Finding the biaxial strain in the (001) plane at which Si2GeSn3N8 (C2) reaches a target density

This search varies the biaxial strain in the (001) plane for Si2GeSn3N8 (C2) until its density comes within 0.010 g/cm³ of 5.572 g/cm³. Each run uses SevenNet-l3i5 in SevenNet. Runs are possible only at -1.5, -0.75, 0, +0.75 and +1.5 %.

The first run, at 0 %, gives 5.510 g/cm³. Because stretching a crystal usually lowers its density, a value that is too low calls for a step toward -1.5 %. That run yields 5.624 g/cm³. A linear estimate places the target at about -0.82 %. Since -0.75 % is the nearest available setting, the next run uses it and gives 5.566 g/cm³. The setting -0.75 % meets the target with 5.566 g/cm³.